How the shear strain between [010] and [001] must be set to reach the wanted mean nearest-neighbour distance in Hf4TiN5 (C2/m)

Which shear strain between [010] and [001] gives Hf4TiN5 (C2/m) a mean nearest-neighbour distance of 2.189 Å, within 0.002 Å? Runs with PBEsol in VASP settle this. We may carry out runs at 0, +1.5, +3 and +4.5 % and at no intermediate or additional settings.

Starting at 0 %, the calculation gives 2.198 Å.
The first run, at the outermost setting, gave a value that is too high. With that, the search can only move in one direction. Next comes +3 %, with a result of 2.183 Å.
A straight line through the last two runs reaches the target at about +1.8 %. The nearest available setting is +1.5 %, which gives 2.192 Å.
The search ends without a match. Settings +1.5 % and +3 % sit next to each other and bracket 2.189 Å, but both miss the tolerance. Of the two, +1.5 % comes closest with 2.192 Å. Interpolating linearly gives an estimate of about +2.0 % for the target.

The following table sets out each run in turn, in the order in which the calculations were made.

| strain (%) | mean nearest-neighbour distance (Å) |
|---|---|
| 0 | 2.198 |
| 3 | 2.183 |
| 1.5 | 2.192 |